**Locating a crystal with a set mean nearest-neighbour distance among crystals of the NiAs type**

Sought: one of 8 crystals of the NiAs type with a mean nearest-neighbour distance of 2.568 Å, within 0.030 Å. Candidates are calculated one at a time with PET-OMat-S in UPET. Known mean atomic mass of the candidates:

| candidate | mean atomic mass (u) |
|---|---|
| ScTe | 86.28 |
| SiC | 20.05 |
| InBi | 161.90 |
| CrP | 41.48 |
| CoPd | 82.68 |
| FeSb | 88.80 |
| NiSi | 43.39 |
| ZrS | 61.64 |

Earlier results for crystals of the NiAs type show that a higher mean atomic mass mostly goes with a larger mean nearest-neighbour distance. This guides the choice of candidates.

For InBi, the first candidate, the mean nearest-neighbour distance is 3.177 Å. The value lies above the target, so FeSb is chosen for its lower mean atomic mass, 88.80 u. It yields 2.568 Å. This meets the target within the tolerance, so the search ends here with this crystal.